**Screening crystals that contain nitrogen by band gap**

Among 11 crystals that contain nitrogen, we look for one with a band gap of 1.77 eV ± 0.10 eV. Candidates are calculated one by one with r2SCAN in VASP 6.6.1. Known mean nearest-neighbour distances of the candidates, from earlier calculations:

| candidate | mean nearest-neighbour distance (Å) |
|---|---|
| ZrHfTiAlN (Pmma) | 2.3196 |
| Ga2InN3 (P3m1) | 1.9722 |
| Li2HfN2 (P-3m1) | 2.0960 |
| TiVW2N2 (C222) | 2.0800 |
| AlB2N3 (P3m1) | 1.5925 |
| AlB2N3 (Cmc2_1) | 1.6088 |
| Ge5SnN8 (R-3m) | 1.9434 |
| TiTaNbN3 (Amm2) | 2.1946 |
| Al2B4PN5 (C222) | 1.7092 |
| TaMo3CN (Cm) | 2.1140 |
| YGaN2 (I4_1/amd) | 2.0499 |

Since earlier results for crystals that contain nitrogen mostly pair a larger mean nearest-neighbour distance with a smaller band gap, the search is guided by the mean nearest-neighbour distance.

1. TiTaNbN3 is calculated first and gives 0.00 eV.
2. The value falls short of the target, so the choice moves to a smaller mean nearest-neighbour distance. Ge5SnN8 (1.9434 Å) gives 1.76 eV.

This is the crystal sought, and the search stops here after two runs.